Task: find the biaxial strain in its plane at which the band gap of W2SeS3 (single layer) reaches 1.585 eV, within 0.040 eV. Calculations use MS2 in GPAW. The crystal structures were relaxed with PBE beforehand. Calculations are restricted to the settings 0, +1, +2 and +4 %.

The first run, at 0 %, gives 1.783 eV. Setting +1 % was chosen next. The first run, at the end of the available range, had given a value above the target, which leaves only settings on one side. The run with +1 % gives 1.581 eV.

That meets the target of 1.585 eV within the set tolerance, so no further runs are needed. From the runs, the setting for exactly 1.585 eV is estimated by interpolation at about +0.98 %.